Calculations with LDA in VASP determine at which biaxial strain in the (0001) plane the density of Ti4ZnPbN2 (P-6m2) comes to 7.658 g/cm³ within 0.010 g/cm³. The available settings are limited to -0.8, 0, +0.8 and +1.6 %.

The search begins at 0 %, which gives 7.587 g/cm³. The current value is too low. Since stretching a crystal usually lowers its density, the next run uses -0.8 % and gives 7.652 g/cm³. This lies within the tolerance of the target, and the search ends here.